**Determination of the biaxial strain in the (001) plane at which SiC (zinc blende) attains a specified minimum direct gap**

Calculations with G0W0@PBE, carried out in ABINIT, were used to determine the biaxial strain in the (001) plane at which the minimum direct gap of SiC (zinc blende) equals 5.555 eV within 0.010 eV. Prior to these calculations, all structures had been relaxed using PBEsol. Results exist for the settings 0, +1.5, +3 and +4.5 % only. Intermediate settings were not computed.

Starting at 0 %, the value obtained is 5.591 eV.

A value that is too high at the outermost setting leaves only one direction open. This was the outcome of the first run, and the search continued with +1.5 %, which gave 5.522 eV.

The closest result, 5.522 eV, was obtained with +1.5 %, but it is not within the tolerance. Neither is the result of the neighbouring setting. The two settings, 0 % and +1.5 %, give values on either side of 5.555 eV, and a linear estimate places the target at approximately +0.8 %.